### Setting the density of SiC (P6_3mc) through the pressure

We want to know at which pressure the density of SiC (P6_3mc) comes to 3.239 g/cm³, give or take 0.008 g/cm³. The calculations were done with PET-OMat-S in UPET. Keep in mind that we can run it at 0, 3, 6 and 9 GPa, and at no other setting.

The first setting tried was 0 GPa, and it gave 3.173 g/cm³.

The value so far is too low. Since pressure raises the density, the next setting belongs on the side that corrects this, so I tried 3 GPa, which gives 3.217 g/cm³.

That step went the right way but not far enough, so the next run was at 9 GPa, further on. It gave 3.300 g/cm³.

The linear estimate from the two latest runs is about 4.6 GPa. At 6 GPa, the nearest setting available, the result was 3.259 g/cm³.

Neither 3 GPa nor 6 GPa gives a result within the tolerance, although they are neighbouring settings and 3.239 g/cm³ lies between their results. Of the two, 6 GPa comes closest, at 3.259 g/cm³. Drawing a straight line between the two results puts the target at about 4.6 GPa.